Among 10 crystals of space group R3, we want one whose band gap comes to 5.34 eV, within 0.10 eV. The calculations use PBE0 in VASP 6.6.1, one candidate at a time. Before these calculations, the crystal structures had been relaxed with a different method, PBE.

The mean atomic mass is already known for every candidate. Here it is:

\begin{tabular}{lr}
\hline
candidate & mean atomic mass (u) \\
\hline
YSc2AlO6 & 30 \\
Al5InN6 & 28 \\
HfZn2GeO6 & 48 \\
Al5BN6 & 19 \\
LiTi2SbO6 & 32 \\
Sc3GaO6 & 30 \\
AlFeBi2O6 & 60 \\
Na3TaH6O7 & 22 \\
ScAl3O6 & 22 \\
MgTi2CdO6 & 33 \\
\hline
\end{tabular}

Earlier results tell us something useful about crystals of space group R3: when the mean atomic mass is higher, the band gap is mostly smaller. This guides which candidate we pick. For Na3TaH6O7, the first one we try, the band gap is 6.65 eV. The value is above the target. We move to a higher mean atomic mass and pick MgTi2CdO6, with 33 u, which gives 5.53 eV. That is too high, so next we try a crystal with a higher mean atomic mass: HfZn2GeO6, whose mean atomic mass is 48 u. It gives 5.38 eV. This crystal matches the target of 5.34 eV, so we are done after three runs.